Screening crystals that contain oxygen by minimum direct gap

Among 12 crystals that contain oxygen, we look for a crystal whose minimum direct gap equals 4.366 eV within 0.100 eV. Each candidate is calculated in turn with LDA in GPAW. The following table gives the formation energy of each candidate as obtained in earlier calculations.

| candidate | formation energy (eV/atom) |
|---|---|
| Sr2HfTiO6 (Amm2) | -3.591 |
| Ba2HfTiO6 (P4/mmm) | -3.587 |
| Mg3Zn5O8 (Amm2) | -2.152 |
| MgSiO3 (C2/c) | -3.110 |
| ZrTiGe2O6 (Fm-3m) | -2.333 |
| SrCaSn2O6 (Imm2) | -2.602 |
| K2TaNbO6 (R-3m) | -2.987 |
| ZrHfO4 (I-4m2) | -3.823 |
| LiScO2 (P4_12_12) | -3.130 |
| Ga2O3 (C2/m) | -2.140 |
| NbAlPb2O6 (Fm-3m) | -2.493 |
| WSiGeO6 (P2) | -2.108 |

The choice follows a trend from earlier results for crystals that contain oxygen: those with a higher formation energy mostly show a smaller minimum direct gap.

The first candidate, K2TaNbO6, gives 1.765 eV.

The value falls short of the target, and we choose ZrHfO4, whose formation energy is lower at -3.823 eV/atom. It gives 4.296 eV.

The result identifies this crystal as the one sought.